The share of Si replaced by Zr at which the mean nearest-neighbour distance of SiC (wurtzite) reaches 1.994 Å, within 0.020 Å, is sought by calculations with PET-OMat-S in UPET. No settings other than 0, 12.5, 50, 75 and 100 % were considered in the runs.

Starting at 0 %, a value of 1.893 Å is obtained. The first run was made at the extreme setting and gave a value that is too low, so only settings on one side remain. The next run, at 50 %, gives 1.960 Å. From the last two runs, a straight line suggests about 75 %. The closest setting available is 75 %, which yields 2.004 Å. This result lies within the tolerance, so no further runs are made.